Which biaxial strain in the (001) plane gives GaInP2 (P-4m2) the wanted band gap

I looked for the biaxial strain in the (001) plane at which the band gap of GaInP2 (P-4m2) comes to 1.03 eV, within 0.01 eV, using PBEsol in SIESTA 5.4.2. The setup allows runs at -1.5, 0, +1.5 and +3 % and at no other settings.

Run one, at 0 %: 0.97 eV. That is too low, and one run does not show which way to go, so the second run is at +1.5 %. It gives 0.90 eV.

A straight line through the last two runs reaches the target at about -1.3 %. The nearest available setting is -1.5 %, which gives 1.03 eV. That is within the tolerance of the target, so the search ends here.